Let's search 11 manganese-doped crystals for one whose change in volume per atom comes to -1.42 %, within 0.10 %, calculating one candidate at a time with rev-vdW-DF2 in VASP.

Earlier calculations have the distance to the site's neighbours for all the candidates, listed below.

| candidate | crystal structure | defect | mean distance to neighbours (Å) |
|---|---|---|---|
| GeSb4Te7 | P-3m1 | Mn-doped, cell of 36 atoms | 2.8740 |
| GeSb2Te2Se2 | R3m | Mn-doped, cell of 28 atoms | 2.7218 |
| TiTaTe4 | P-3m1 | Mn-doped, cell of 24 atoms | 2.6955 |
| Ga2In2Se3S | P3m1 | Mn-doped, cell of 32 atoms | 2.4257 |
| FeClO | P2/c | Mn-doped, cell of 36 atoms | 1.8769 |
| CrAlCl2O2 | Pmm2 | Mn-doped, cell of 24 atoms | 2.0200 |
| InSe | P6_3/mmc | Mn-doped, cell of 32 atoms | 2.5275 |
| Ti2TaMoSe8 | Pmm2 | Mn-doped, cell of 24 atoms | 2.4989 |
| LiHO | P4/nmm | Mn-doped, cell of 48 atoms | 2.1534 |
| TiCl3 | P6_3/mcm | Mn-doped, cell of 24 atoms | 2.4892 |
| TaCrS4 | P-6m2 | Mn-doped, cell of 24 atoms | 2.3137 |

Because earlier results for manganese-doped crystals show a larger distance to the site's neighbours mostly paired with a smaller change in volume per atom, the distance to the site's neighbours guides which candidate to try.

The first candidate is Mn-doped TiCl3, and it gives 1.58 %.

The result exceeds the target, and the search turns to a larger distance to the site's neighbours. The choice is Mn-doped GeSb4Te7, at 2.8740 Å, which yields -1.76 %.

A linear estimate from the last two results suggests a distance to the site's neighbours of roughly 2.8348 Å. The nearest remaining candidate is Mn-doped GeSb2Te2Se2, with 2.7218 Å, and it gives -2.65 %.

So Mn-doped GeSb2Te2Se2 is a step the wrong way, which tells us there's more to this than the distance to the site's neighbours. With the result too low, Mn-doped Ti2TaMoSe8 is calculated next, as its distance to the site's neighbours of 2.4989 Å is smaller. The value obtained is -1.38 %.

Here we have it: this crystal is the one we wanted.